Using VASP with LDA, mean nearest-neighbour distance is calculated candidate by candidate to find which of 12 crystals that contain germanium reaches 2.33 Å within 0.03 Å.

Each candidate's mean atomic mass, available beforehand, is tabulated below.

| candidate | structure | mean atomic mass (u) |
|---|---|---|
| Si6GeSn | P-42m | 44.98 |
| Lu2SiGe | Pmn2_1 | 112.66 |
| HfTiGe2O8 | Immm | 41.63 |
| GeSnSeS3 | C2/m | 61.08 |
| ZnGeN2 | Pna2_1 | 41.51 |
| Li4SiGe3O10 | P1 | 24.10 |
| SiGeSn2O8 | Immm | 38.84 |
| Fe4Si3Ge | R3 | 47.53 |
| Si3Ge4Sn | Pmm2 | 61.69 |
| Ge2TeS | Cm | 76.23 |
| Cs2GePbI6 | Pmc2_1 | 130.71 |
| Fe3Ge | Cu3Au type | 60.04 |

Among crystals that contain germanium, a higher mean atomic mass has mostly gone with a larger mean nearest-neighbour distance in earlier results. The choice of candidates follows this trend. We begin with Li4SiGe3O10, obtaining 1.73 Å. A higher mean atomic mass is needed, and Ge2TeS (76.23 u) is calculated next, returning 2.58 Å. Next comes GeSnSeS3, whose mean atomic mass of 61.08 u is closest to the linear estimate of 60.90 u. Its result is 2.46 Å. The linear estimate for mean atomic mass is about 44.67 u. Of the remaining candidates, Si6GeSn (44.98 u) is nearest and returns 2.39 Å. Following a straight line through the last two results points to a mean atomic mass of roughly 31.18 u. The nearest candidate, SiGeSn2O8 with 38.84 u, gives 1.85 Å. Next is HfTiGe2O8, whose mean atomic mass of 41.63 u is higher. Its result is 1.91 Å. The search concluded without a match. Based on the results obtained and the rule guiding the selection, the desired crystal should have a mean atomic mass between 41.63 u and 44.98 u, yet none of the remaining untried candidates falls within this range. The closest computed value, 2.39 Å, was found for Si6GeSn.